**Selecting from point defects in crystals that contain tin by substitution energy**

Among 15 point defects in crystals that contain tin, the search looks for a substitution energy of -1.82 eV, within 0.20 eV. Each candidate is calculated in turn with PBE in VASP.

For each candidate, the change in volume per atom from earlier calculations is as follows.

```json
[
  {"candidate": "Zn2HgSn3P6", "crystal structure": "P-4m2", "defect": "Nb-doped, cell of 24 atoms", "change in volume (%)": -0.992},
  {"candidate": "Zn2GeSnO6", "crystal structure": "R3", "defect": "Ga-doped, cell of 40 atoms", "change in volume (%)": 0.718},
  {"candidate": "Cu2SnBi", "crystal structure": "P-6m2", "defect": "As-doped, cell of 32 atoms", "change in volume (%)": -1.016},
  {"candidate": "CuAuSnBi", "crystal structure": "P3m1", "defect": "Ga-doped, cell of 36 atoms", "change in volume (%)": -0.763},
  {"candidate": "Mg2SiSnN4", "crystal structure": "C2", "defect": "Bi-doped, cell of 32 atoms", "change in volume (%)": 1.801},
  {"candidate": "Sn2TeS3", "crystal structure": "Ima2", "defect": "In-doped, cell of 24 atoms", "change in volume (%)": -1.908},
  {"candidate": "Ti2SnC", "crystal structure": "P6_3/mmc", "defect": "Ga-doped, cell of 32 atoms", "change in volume (%)": -1.075},
  {"candidate": "SiGe2Sn3N8", "crystal structure": "Imm2", "defect": "Ga-doped, cell of 28 atoms", "change in volume (%)": 0.406},
  {"candidate": "Si2SnC3", "crystal structure": "P3m1", "defect": "Al-doped, cell of 24 atoms", "change in volume (%)": -3.072},
  {"candidate": "Sn2Pb2SeS3", "crystal structure": "R3m", "defect": "As-doped, cell of 32 atoms", "change in volume (%)": -0.742},
  {"candidate": "SiGe2SnO8", "crystal structure": "Cmm2", "defect": "Bi-doped, cell of 24 atoms", "change in volume (%)": 7.778},
  {"candidate": "SnSe2O6", "crystal structure": "Pa-3", "defect": "In-doped, cell of 36 atoms", "change in volume (%)": 1.737},
  {"candidate": "Cu2ZnSnSe4", "crystal structure": "I-42m", "defect": "V-doped, cell of 32 atoms", "change in volume (%)": -2.097},
  {"candidate": "Cs2SnI6", "crystal structure": "Fm-3m", "defect": "Ti-doped, cell of 36 atoms", "change in volume (%)": -1.364},
  {"candidate": "NaAgSn", "crystal structure": "P6_3/mmc", "defect": "Al-doped, cell of 36 atoms", "change in volume (%)": -1.276}
]
```

Earlier results show a pattern for point defects in crystals that contain tin. Those with a larger change in volume per atom mostly also have a higher substitution energy, which guides the next pick.

The first candidate is Nb-doped Zn2HgSn3P6. Its substitution energy comes out at 0.38 eV. Too high, so next is Al-doped Si2SnC3, with its smaller change in volume per atom (-3.072 %). It comes out at -1.83 eV. That matches the target of -1.82 eV, so this is the crystal sought. The search ends after two runs.